The biaxial strain in the (100) plane needed for a set in-plane stress of CoNiCu (I4mm)

At which biaxial strain in the (100) plane does the in-plane stress of CoNiCu (I4mm) reach 2.60 GPa, within 0.60 GPa? Answered by EAM calculations in LAMMPS 22 Jul 2025. Settings other than -2, -1, +1 and +2 % cannot be run.

First run at -2 %: -6.63 GPa.

So far the value is too low. It is known that more stretching needs more tensile stress, so the next run uses +1 % and gives 2.91 GPa.

This lies within tolerance. No further runs are needed.

Interpolated between the runs, the setting for exactly 2.60 GPa is about +0.90 %.